For TiRuBi2O6 (C2/m), the volume per atom depends on the pressure. The search seeks a volume per atom of 12.389 Å³, within 0.060 Å³. The calculations use VASP with r2SCAN. The possible settings are 0, 4, 8, 12 and 16 GPa. Values between them were not calculated.

A first calculation at 16 GPa yields 11.563 Å³. The last result was too low. In general, pressure lowers the volume per atom. This led to 12 GPa as the next setting, with a result of 11.784 Å³. The last two runs define a straight line. It meets the target at about 1.0 GPa. The next run is at 0 GPa, the nearest setting. The result is 12.720 Å³. A linear estimate from the last two runs puts the target near 4.2 GPa. The closest setting is 4 GPa, which gives 12.348 Å³. The result lies within the tolerance. No further runs were needed.

The runs are collected in the table below. They are listed in the order in which they were carried out.

```
pressure (GPa)  volume per atom (Å³)
16                            11.563
12                            11.784
0                             12.720
4                             12.348
```